Which pressure brings the lattice parameter c of KPrH2 (P-3m1) to 6.66 Å, within 0.01 Å? Calculations with PBEsol in VASP 6.6.1 can answer this. Runs are possible at 0, 1.5, 3 and 4.5 GPa and at no other settings.

At 0 GPa, the calculation gives 6.84 Å.

At this point the result is too high. It is known that pressure usually shortens the lattice parameters, so the search moves to 3 GPa. This gives 6.65 Å.

That is close enough to the target of 6.66 Å, and the search concludes after two runs.